The question here is which of the 10 crystals of space group P-6 that contain germanium comes to a net spin moment per atom of 0.9 μB, to within 0.1 μB. Calculations are done one candidate at a time, with PBEsol in GPAW. For each candidate, the mean nearest-neighbour distance is already known from earlier calculations and is given here.

| candidate | mean nearest-neighbour distance (Å) |
|---|---|
| Nb3Co3Si2Ge | 2.43 |
| Pd3Ru3Si2Ge | 2.44 |
| Fe3Rh3SiGe2 | 2.41 |
| Fe3Rh3Si2Ge | 2.42 |
| Fe6SiGeSn | 2.39 |
| Hf3Co3Si2Ge | 2.50 |
| Hf3Fe3GePb2 | 2.58 |
| Co3Pd3Si2Ge | 2.36 |
| Hf3Co3SiGe2 | 2.50 |
| Zr3Co3SiGe2 | 2.52 |

The choice was guided by earlier results for crystals of space group P-6 that contain germanium: where the mean nearest-neighbour distance is larger, the net spin moment per atom is mostly smaller.

A first calculation for Zr3Co3SiGe2 returns 0.1 μB. With the result too low, the next choice is Fe3Rh3SiGe2, which has a smaller mean nearest-neighbour distance (2.41 Å). The calculation gives 0.9 μB. The result lies within the tolerance, which makes this the crystal being looked for.